The question addressed was which of 12 crystals of four elements attains a volume per atom of 11.0 Å³, within 0.4 Å³. The volume per atom was calculated successively for single candidates, using PET-OMat-S with UPET. For all candidates, the mean atomic mass was known beforehand. The values are given below.

| candidate | mean atomic mass (u) |
|---|---|
| Zn3CdTeS3 (Pmm2) | 67 |
| TaV4WC6 (P-6) | 53 |
| Li2Ta3MnO8 (R3m) | 53 |
| Co2Pd2RuSi5 (P4mm) | 57 |
| PtIrRuMo3 (Amm2) | 129 |
| Co6NiPdSi8 (R3) | 46 |
| Al8Ni2PtRu (C2) | 52 |
| Sr2TaAlO6 (I4/m) | 48 |
| Sr2ZrHfN4 (C2/m) | 63 |
| ZrCr3CN3 (P3m1) | 38 |
| Zr2NiPdSn2 (P-4m2) | 97 |
| HfTiNb2N4 (P2/m) | 59 |

Earlier results for crystals of four elements show that those with a higher mean atomic mass mostly have a larger volume per atom. This is used to guide the choice of candidates. The first candidate was Li2Ta3MnO8, for which a volume per atom of 11.7 Å³ was obtained. A result above the target was obtained, so Sr2TaAlO6 was selected, having a lower mean atomic mass of 48 u. The calculation gave 12.1 Å³. The result for Sr2TaAlO6 moved away from the target, contrary to the rule of thumb. The mean atomic mass is therefore not the only factor, and the search was continued. A result above the target was obtained, so ZrCr3CN3 was selected, having a lower mean atomic mass of 38 u. The calculation gave 9.3 Å³. A linear estimate from the last two results placed the target at a mean atomic mass of about 44 u. The nearest candidate left was Co6NiPdSi8 (46 u), which gave 11.3 Å³. This crystal is therefore the one that was sought, and the search is ended.